The task is to find, among 11 crystals that contain bismuth, a crystal whose degree of spin polarisation near the Fermi level is 30.18 % within 4.00 %. I run PBEsol in SIESTA for one candidate after another. Here is the volume per atom of each candidate, as known from previous calculations.

| candidate | structure | volume per atom (Å³) |
|---|---|---|
| BiFeO3 | R3c | 12.1 |
| LaV2BiO6 | R32 | 11.7 |
| MnRhBiAs | P3m1 | 19.2 |
| SrCaMn2Bi4 | P4mm | 27.3 |
| BaCo2Bi2O | P4/mmm | 21.5 |
| FeRuBi2O6 | C2/m | 12.1 |
| LaFe2BiO6 | R32 | 11.3 |
| CaMn2CdBi4 | Pmm2 | 25.5 |
| Fe2RuBiO6 | R3 | 11.4 |
| Al2RuBiO6 | R3 | 10.5 |
| LaRu2BiO6 | R32 | 12.1 |

I choose the candidates using a trend from earlier results: among crystals that contain bismuth, the degree of spin polarisation near the Fermi level is mostly lower where the volume per atom is larger. My first calculation is for SrCaMn2Bi4, which gives 19.92 %. I need a higher value, so I go to a crystal with a smaller volume per atom. For CaMn2CdBi4, with 25.5 Å³, I get 3.88 %. Against the rule of thumb, CaMn2CdBi4 takes me further from the target. The volume per atom alone does not decide the result, and I go on. I need a higher value, so I go to a crystal with a smaller volume per atom. For BaCo2Bi2O, with 21.5 Å³, I get 29.92 %. So this crystal is the one I wanted, and I stop here.